For LiMg2Pt (Heusler), we look for the biaxial strain in the (111) plane at which the volume per atom comes to 16.596 Å³, allowing a deviation of 0.040 Å³. Each run uses PET-OMAD-S in UPET. Calculations are available only at the following settings: -1, 0, +1 and +2 %.

At 0 %, the first result is 16.089 Å³. Physics tells us that stretching a crystal usually gives it more volume. With the current value too low, the search moves to +2 %, which gives 16.589 Å³. With this result inside the tolerance, the search ends after two runs.